Using PBEsol in VASP, I search for the pressure at which the change in volume per atom of ZrTiTa2Si4 (Pmmm) equals −1.844 %, within 0.100 %. For this question, I am limited to 1.5, 3, 4.5 and 6 GPa.

My first run is at 4.5 GPa. The result is −2.727 %. The value is too low. With only one run I cannot tell in which direction to move, so I try 6 GPa next and obtain −3.560 %. From the last two runs, a straight line suggests about 2.9 GPa. I take 3 GPa, the nearest available setting, which gives −1.857 %. That is close enough to the target of −1.844 %, and I stop after three runs.

For reference, here are all the runs from this section, in the order I carried them out.

```
pressure (GPa)  change in volume (%)
4.5                           −2.727
6                             −3.560
3                             −1.857
```